# Search among films with (0001) faces for a target ionisation energy

A search was made among 11 films with (0001) faces for an ionisation energy of 5.056 eV, within 0.100 eV, with each candidate calculated in turn using PBE in Quantum ESPRESSO.

Values of the band gap for each candidate were available from earlier calculations and are listed in the following table.

| candidate | crystal structure | film | band gap (eV) |
|---|---|---|---|
| CaMg2Sb2(0001) | P-3m1 | 15.2 Å | 1.2 |
| GeSn(0001) | R-3m | 21.5 Å, H-capped | 0.0 |
| Sn(0001) | P6_3/mmc | 3.9 Å, H-capped | 0.5 |
| Al2O3(0001) | R-3c | 8.7 Å | 4.7 |
| La2I3Cl3(0001) | – | 9 Å, I at the surface | 2.3 |
| YIn3O6(0001) | – | 10 Å, Y at the surface | 1.8 |
| Ge15Sb2N18(0001) | – | 8 Å, Sb at the surface | 0.7 |
| AlN(0001) | P6_3/mmc | 12.6 Å | 3.2 |
| La2Cl3F3(0001) | – | 9 Å, F at the surface | 4.4 |
| Te(0001) | P3_121 | 5.9 Å | 0.5 |
| Sn3N4(0001) | P6_3/m | 3.5 Å | 1.1 |

In earlier results for films with (0001) faces, crystals whose band gap was larger mostly also had a higher ionisation energy. Candidates were chosen with this in mind.

1. Starting with Al2O3(0001), the calculation gave 6.543 eV.
2. Being too high, the result led to the choice of La2I3Cl3(0001), a crystal with a smaller band gap of 2.3 eV, which yielded 6.073 eV.
3. The value lay above the target, so the search moved to a smaller band gap. For Ge15Sb2N18(0001), with 0.7 eV, the calculation gave 5.124 eV.

The crystal was therefore the one sought, and the search concluded.